## Locating a target effective hole mass within crystals of four elements

Among 9 crystals of four elements, a crystal with an effective hole mass of 1.924 mₑ (tolerance 0.040 mₑ) is sought. Each candidate is calculated separately with PBE+D3(BJ) in GPAW 26.7.0. Earlier calculations give the following values of minimum direct gap for the candidates.

<table>
<tr><th>candidate</th><th>structure</th><th>minimum direct gap (eV)</th></tr>
<tr><td>NaLiNb2Br12</td><td>Pc</td><td>1.445</td></tr>
<tr><td>ZrTi3N4Cl4</td><td>Cmm2</td><td>0.835</td></tr>
<tr><td>W2Mo2Te3S5</td><td>Cm</td><td>1.232</td></tr>
<tr><td>ZrSn3SeS7</td><td>P3m1</td><td>1.133</td></tr>
<tr><td>ZrHfSe2S2</td><td>Cm</td><td>0.454</td></tr>
<tr><td>AsPI4N2</td><td>Cm</td><td>1.329</td></tr>
<tr><td>ZrHfSe2S2</td><td>P2/m</td><td>0.583</td></tr>
<tr><td>Ga8Te2Se5S</td><td>Pm</td><td>0.586</td></tr>
<tr><td>ZrHf2TiS8</td><td>P2/m</td><td>0.330</td></tr>
</table>

The choice is guided by earlier results for crystals of four elements: in these, the effective hole mass is mostly larger where the minimum direct gap is larger. Candidate 1: ZrSn3SeS7. Calculated effective hole mass: 0.307 mₑ. The value is too low. NaLiNb2Br12, with its larger minimum direct gap of 1.445 eV, is calculated next and yields 1.917 mₑ. This crystal meets the criterion, which concludes the search.